The biaxial strain in the (001) plane is sought at which the minimum direct gap of SiC3 (P-4m2) comes to 1.89 eV, to within 0.01 eV. Runs use revPBE with FLEUR. Before these calculations, all structures had been relaxed with PBEsol. Calculations are available only at -2, -1, 0, +1 and +2 %.

First run: 0 %, giving 1.77 eV.

Too low so far. A second run at +2 % fixes the direction and gives 1.67 eV.

By linear estimate from the last two runs, the target lies near -2.4 %. The run at -2 %, the closest setting available, gives 1.88 eV.

This is within the tolerance of the target, and the search ends after three runs.